Finding the biaxial strain in the (0001) plane that gives Si2GeSn2 (R3m) a desired strain normal to the plane

The question addressed here is at which biaxial strain in the (0001) plane the strain normal to the plane of Si2GeSn2 (R3m) reaches 0.7 %, within 0.2 %, and it is answered by GFN1-xTB calculations in tblite. Calculations are available only at -2, -1, +1 and +2 %, so the answer can be given only in terms of these settings.

The first run, at +2 %, gives −1.4 %. The value obtained so far is too low, and since a crystal that is stretched in a plane usually gets thinner across it, the next run was placed at +1 %, which gave −0.7 %. The last two runs, joined by a straight line, suggest that the target lies at about −1.0 %. The next run therefore uses −1 %, the nearest setting available, and gives 0.8 %. The result is thus within the tolerance, which concludes the search after three runs.

For reference, the table that follows lists every run discussed so far, arranged in the sequence in which it was performed.

| strain (%) | normal strain (%) |
|---|---|
| 2 | −1.4 |
| 1 | −0.7 |
| −1 | 0.8 |